Which of 9 cadmium vacancies has a defect formation energy of 3.60 eV, within 0.10 eV? Candidates are calculated one by one with PBE in VASP. The outward shift of the neighbours of every candidate is known from earlier calculations and listed below.

| candidate | crystal structure | defect | mean outward shift of neighbours (Å) |
|---|---|---|---|
| Zn3CdO4 | P3m1 | Cd vacancy, cell of 31 atoms | 0.07 |
| Cd2HgCl6 | – | Cd vacancy, sheet, cell of 26 atoms | 0.27 |
| Li2Cd4AgAu | R3m | Cd vacancy (next to 1 Ag, 1 Au and 6 Li), cell of 31 atoms | -0.19 |
| Cd3Te2Se | P3m1 | Cd vacancy (next to 4 Te), cell of 23 atoms | -0.25 |
| Cd2SeSO8 | Pm | Cd vacancy (site 2 of 2), cell of 23 atoms | 0.08 |
| Cd7Se2S5 | R3m | Cd vacancy (site 4 of 7), cell of 41 atoms | -0.01 |
| BeCdSi2P4 | I-4 | Cd vacancy, cell of 31 atoms | -0.12 |
| Cd4Se3S | P-43m | Cd vacancy, cell of 31 atoms | -0.14 |
| CdS | zinc blende | Cd vacancy, cell of 31 atoms | -0.07 |

The choice rests on earlier results for cadmium vacancies. There, the defect formation energy is mostly higher where the outward shift of the neighbours is larger. Starting with the Cd vacancy in Zn3CdO4 gives 4.22 eV. The last result is above the target, so the search moves to a smaller outward shift of the neighbours. The Cd vacancy in CdS, with -0.07 Å, gives 4.05 eV. To bring the value down, the next candidate has a smaller outward shift of the neighbours: the Cd vacancy in BeCdSi2P4 (-0.12 Å). It returns 2.57 eV. In total, three runs were made. Following the rule that guided the search, the results point to an outward shift of the neighbours between -0.12 Å and -0.07 Å. No untried candidate has an outward shift of the neighbours there. The closest one was the Cd vacancy in CdS, at 4.05 eV. This ends the search without a match.